Calculations with PBEsol in VASP were used to find, among 9 crystals with the cubic perovskite structure, one whose longitudinal speed of sound is 4.378 km/s, within 0.200 km/s. One candidate was calculated at a time. Earlier calculations have already provided the mean nearest-neighbour distance of every candidate. These values are listed here:

```
candidate,mean nearest-neighbour distance (Å)
BaVO3,2.11
SrHfSe3,2.79
BaPbO3,2.32
TiGeO3,2.08
RbGeI3,3.14
MgAgF3,2.12
CsGeI3,3.18
SrSnO3,2.20
KGeI3,3.13
```

Among crystals with the cubic perovskite structure, earlier results indicate that the longitudinal speed of sound is mostly lower where the mean nearest-neighbour distance is larger. This served as a guide in the search.

1. First, CsGeI3 was calculated, with a result of 2.816 km/s.
2. Too low, so the search moved to a smaller mean nearest-neighbour distance, choosing SrHfSe3 at 2.79 Å. It gave 4.265 km/s.

The target of 4.378 km/s is met within the tolerance, so this crystal is the one that was sought.